**Finding the thickness of a film with (001) faces that gives Ti2VC3 (Immm) a chosen density of states near the Fermi level**

At which thickness of a film with (001) faces does the density of states near the Fermi level of Ti2VC3 (Immm) reach 0.54 states/eV per atom, within 0.01 states/eV per atom? Calculations with PBEsol in VASP answer this. Calculations are available only at 4.5, 9, 13.5 and 18 Å.

A first run at 18 Å yields 0.35 states/eV per atom. Too low at the end of the range: the first run leaves only one side to search. Running 13.5 Å next gives 0.37 states/eV per atom. The last step went the right way but not far enough, so the next run is at 4.5 Å. It gives 0.54 states/eV per atom. That is close enough to 0.54 states/eV per atom. The search needed three runs in all.